## Finding the share of Sb replaced by Se that gives TaNbSb2 (Imm2) a wanted lattice parameter b

We want the lattice parameter b of TaNbSb2 (Imm2) to come to 3.707 Å, within 0.003 Å, by changing the share of Sb replaced by Se. Calculations with PET-OMat-S+D3(BJ) in UPET show when it does. Only the settings 0, 5.56, 10 and 25 % are available for runs.

A first run at 25 % gives 3.643 Å. The first result, taken at an end of the range, was too low. That leaves settings on one side only, so we go on with 10 %, which yields 3.682 Å.

Draw a straight line through the last two results: it hits the target near 0.4 %. The nearest setting we can use is 0 %, and it gives 3.709 Å. This meets the target within the tolerance, and the search ends.